Finding a crystal with the right minimum direct gap among crystals that contain silicon

Which of 9 crystals that contain silicon has a minimum direct gap of 5.05 eV, within 0.20 eV? We calculate the minimum direct gap with LDA in Quantum ESPRESSO, one candidate at a time. The structures used here were relaxed beforehand with HSE06, another method.

We already have the mean atomic mass for all the candidates, as listed here.

| candidate | structure | mean atomic mass (u) |
|---|---|---|
| MgSiO3 | R-3 | 20.08 |
| Ca2SiO4 | I4/mmm | 24.61 |
| MgSiO3 | Cmcm | 20.08 |
| HfSi5N8 | I-4 | 30.78 |
| Zr2HfSiC4 | P3m1 | 54.63 |
| SiO2 | P4_12_12 | 20.03 |
| MgSiAs2 | I-42d | 50.56 |
| SrSiAs2 | I-42d | 66.39 |
| ZnSiN2 | Pna2_1 | 30.37 |

Earlier results tell us something helpful about crystals that contain silicon: those with a higher mean atomic mass mostly have a smaller minimum direct gap. We let this guide the search.

Starting with MgSiAs2, we get a minimum direct gap of 1.13 eV.

Too low. The next candidate should have a lower mean atomic mass, so we take SiO2, at 20.03 u, and get 5.43 eV.

If the mean atomic mass and the result were linked by a straight line, the target would sit at about 22.73 u. We choose Ca2SiO4, whose mean atomic mass of 24.61 u is closest, and get 4.98 eV.

This lies within the tolerance, so the search ends with this crystal.